Question: at which strain along [100] under uniaxial stress does the minimum direct gap of Al2GaAs2P (Cm) reach 1.28 eV, within 0.02 eV? Answered by calculations with PBE in VASP 6.6.1. The admissible settings are 0, +1.2, +2.4 and +3.6 %, and no others.

First run, at 0 %: 1.59 eV. Since the first run already sat at an end of the range and came out too high, every remaining candidate lies on one side of it. Next: +1.2 %. Result: 1.50 eV. Estimate (straight line, last two runs): +4.1 %. Available setting closest to it: +3.6 %, with 1.29 eV. This is within the tolerance, and the search ends.